## Determination of the biaxial strain in the (110) plane that yields a prescribed minimum optical phonon frequency in AlP (zinc blende)

For AlP (zinc blende), the biaxial strain in the (110) plane giving a minimum optical phonon frequency of 414.59 cm⁻¹ within 2.00 cm⁻¹ is searched for, using PBE as implemented in VASP 6.6.1. The settings considered here are restricted to -2.4, -1.2, +1.2 and +2.4 %.

An initial run is made at +2.4 % and results in 400.84 cm⁻¹.

The first calculation used the setting at one end of the range and gave a value below the target. The search was accordingly restricted to the remaining side, where -1.2 % yielded 432.71 cm⁻¹.

From a straight line through the two most recent results, the target is expected at about +0.8 %. The run is made at +1.2 %, the nearest available setting, and gives 413.99 cm⁻¹.

The target is thus reached within the tolerance, and the search was completed after three runs.